Using PBEsol in SIESTA 5.4.2, we seek the biaxial strain in the (001) plane for which the band gap of ZnIn2Se4 (I-4) comes to 0.851 eV, allowing a tolerance of 0.007 eV. Only the settings -2, -1, 0, +1 and +2 % were available for the calculations, and any answer must be drawn from them.

The first run, at 0 %, gives 0.896 eV. The result lies above the target, and with only one run the direction is unknown, so a second run follows at +1 %, giving 0.922 eV.

Following a linear estimate of about -1.7 % from the last two runs, we take the closest available setting, -2 %, which gives 0.829 eV. A linear estimate from the last two runs points to about -1.3 %, so we run at -1 %, the closest available setting, and obtain 0.865 eV. Although the results for the adjacent settings -2 % and -1 % enclose the target of 0.851 eV, both lie outside the tolerance, so the search found no suitable setting. The closest is -1 %, with 0.865 eV, and a straight-line estimate puts the crossing at about -1.4 %.

All of these runs are collected in the following table in the order in which they were carried out.

| strain (%) | band gap (eV) |
|---|---|
| 0 | 0.896 |
| 1 | 0.922 |
| -2 | 0.829 |
| -1 | 0.865 |